GaIn3As2P2 (Amm2): pressure required for a given mean nearest-neighbour distance

Task: find the pressure that brings the mean nearest-neighbour distance of GaIn3As2P2 (Amm2) to 2.489 Å (tolerance 0.001 Å). Method: PBEsol, program: VASP. The calculations are restricted to the settings 0, 0.5, 1 and 2 GPa.

The first run, at 1 GPa, gives 2.482 Å. The current result is too low. It is known that pressure usually brings the atoms closer together. The search therefore moves to 0 GPa, which yields 2.495 Å. From the last two runs, a straight line puts the target near 0.46 GPa. Taking the closest setting, 0.5 GPa, gives 2.489 Å. The result lies within the tolerance, and the search stops here, after three runs.

The following table gives all runs in chronological order.

| pressure (GPa) | mean nearest-neighbour distance (Å) |
|---|---|
| 1 | 2.482 |
| 0 | 2.495 |
| 0.5 | 2.489 |